### Search over biaxial strain in the (0001) plane for a chosen electron mean free path at 300 K of PdTe2 (CdI2 type)

I looked for the biaxial strain in the (0001) plane that gives PdTe2 (CdI2 type) an electron mean free path at 300 K of 7.6 nm, allowing 0.1 nm either way. The calculations use PBEsol in the unnamed plane-wave code. The available runs cover 0, +1, +2 and +3 % and nothing in between.

At 0 % the result is 8.1 nm. My first run used a setting at one end of the available range, and the value came out too high. That left only the settings on one side. I ran +1 % next, and it gave 8.0 nm.

The value moved toward the target but not enough, so I try +2 %, further along. It gives 7.6 nm. That is close enough, so no further runs were needed.